For Sn2TeSeS2 (P3m1), we look for the biaxial strain in the (0001) plane at which the mean nearest-neighbour distance comes to 2.6743 Å, allowing 0.0020 Å either way. We use PBE+D3(BJ) in VASP 6.6.1 for each calculation. One practical point before we go on: calculations can be done only at -2, -1, 0, +1 and +2 %.

At 0 %, the first calculation gives 2.6916 Å. The current result is too high. We can use what we know, namely that stretching a crystal usually moves its atoms apart, to pick -1 % as the next setting. It gives 2.6823 Å. Following a straight line through the last two runs, the target should be at about -1.9 %. So we try -2 %, the nearest available setting, and get 2.6737 Å. We have hit the target of 2.6743 Å closely enough, so no more runs are needed. In total the search took three runs.